Which of 9 crystals that contain beryllium has a transverse speed of sound of 3.205 km/s, within 0.070 km/s? The transverse speed of sound is calculated with PBEsol in VASP 6.6.1 for one candidate at a time.

For every candidate the mean atomic mass is already known, as listed below.

```
candidate    structure  mean atomic mass (u)
BeHg3Te4         P-43m                140.15
Be2TeS           P-4m2                 44.42
ZnBeCdSe3         P3m1                 70.62
Zn2BeSe3         I-4m2                 62.78
BeGeAsP     I2_12_12_1                 46.88
ZrBeSi        P6_3/mmc                 42.77
Be4CdTe5         I-4m2                 78.65
Be2CdN2          P-3m1                 31.69
BeCd2Te2Se       I-4m2                 94.67
```

Among crystals that contain beryllium, a higher mean atomic mass has mostly gone with a lower transverse speed of sound in earlier results, and this guides the search.

First comes BeHg3Te4, with a transverse speed of sound of 1.529 km/s. The value falls short, so the choice falls on a lower mean atomic mass: BeCd2Te2Se (94.67 u) yields 1.886 km/s. That is too low, so a crystal with a lower mean atomic mass comes next: BeGeAsP, whose mean atomic mass is 46.88 u. It gives 3.733 km/s. A straight line through the last two results puts the target at a mean atomic mass of about 60.54 u. Of those left, Zn2BeSe3 comes nearest (62.78 u), and it gives 2.592 km/s. No crystal was found. According to the guiding rule and the values computed so far, the wanted structure should have a mean atomic mass between 46.88 u and 62.78 u, but no untried candidate has a value in that range. The closest result was the 3.733 km/s obtained for BeGeAsP.